**Target band gap of MoS2 (single layer): scan over biaxial strain in its plane**

The band gap of MoS2 (single layer) was to be brought to 1.4 eV, within 0.1 eV, by choice of the biaxial strain in its plane. The runs used PBE in Quantum ESPRESSO 7.5. The set of settings was fixed in advance at 0, +1.2, +2.4 and +3.6 %, so runs could be made at these values only.

The first run, at 0 %, gave 1.7 eV. With the first run already at the end of the available settings and its result too high, only one side was left to search. The run at +1.2 % followed and gave 1.4 eV. With this the target was reached within the tolerance. The search took two runs in total.